## Crystals that contain boron: search for a crystal with the required minimum optical phonon frequency

This record covers a search among 9 crystals that contain boron for a minimum optical phonon frequency of 41.48 cm⁻¹ within 7.00 cm⁻¹. The minimum optical phonon frequency of each candidate was calculated individually, using PET-OMat-S in UPET.

Previously calculated bulk moduli of the candidates are listed below.

| candidate | structure | bulk modulus (GPa) |
|---|---|---|
| GaBN2 | R3m | 226.60 |
| B3P2N | P3m1 | 186.57 |
| TiCrB | P-62m | 203.23 |
| NbCoB | P-62m | 249.30 |
| Ga2InBSb4 | P3m1 | 47.50 |
| Mn2InB2 | Cmmm | 153.72 |
| Co4B3 | C2/c | 260.30 |
| Al4BSb2As3 | R3m | 60.03 |
| ScTaB2 | Pmn2_1 | 185.46 |

The choice was guided by earlier results for crystals that contain boron, among which a higher bulk modulus mostly went with a higher minimum optical phonon frequency.

A first calculation for Mn2InB2 returned 94.25 cm⁻¹.

To bring the value down, a lower bulk modulus was needed. Al4BSb2As3, at 60.03 GPa, was calculated and returned 37.61 cm⁻¹.

This crystal satisfied the criterion, and the search was closed.